At which biaxial strain in the (001) plane does the volume per atom of AlBN2 (P-4m2) reach 7.66 Å³, within 0.02 Å³? Calculations with LDA in Quantum ESPRESSO answer this. Only the values -3.6, -2.4, -1.2 and 0 % can be sampled in the calculations.

A first run at 0 % yields 7.91 Å³. The last value was too high. It is known that stretching a crystal usually gives it more volume. This points to −1.2 % as the next setting. The run gave 7.78 Å³. From a straight line through the last two points, the target lies at about −2.3 %. The run at −2.4 % gives 7.65 Å³. This is within the tolerance of the target. The search ends here.